For InSb (wurtzite), I'm looking for the strain along [0001] under uniaxial stress that gives a density of 5.778 g/cm³ ± 0.008 g/cm³, using LDA in SIESTA. The settings we could run are -2.4, -1.2, 0, +1.2 and +2.4 %. Nothing in between was computed.

Run 1 at −1.2 % comes out at 5.819 g/cm³. The value so far is too high. Since stretching a crystal usually lowers its density, the next run goes to +1.2 %, which gives 5.742 g/cm³.

A straight line through the last two runs reaches the target at about +0.1 %. The nearest available setting is 0 %, which gives 5.782 g/cm³. Close enough to the target of 5.778 g/cm³. Done after three runs.